Which strain along [11-20] under uniaxial stress brings the volume per atom of VWN2 (P6_3/mmc) to 9.63 Å³, within 0.01 Å³? Calculations with PBE in VASP can answer this. Please keep in mind that only 0, +1.2, +2.4 and +3.6 % can be computed. Intermediate settings are not accessible.

At 0 %, the calculation gives 9.45 Å³. At this point the result is too low. It is known that stretching a crystal usually gives it more volume, so the search moves to +2.4 %. This gives 9.59 Å³. Linearly, the target would be reached at about +3.1 %. The nearest setting available is +3.6 %, and it yields 9.66 Å³. The target of 9.63 Å³ falls between the results obtained at the neighbouring settings +2.4 % and +3.6 %. Neither is within the tolerance, so no setting is found. The closest result is the one for +3.6 %, namely 9.66 Å³. A linear estimate between the two points gives about +3.1 %.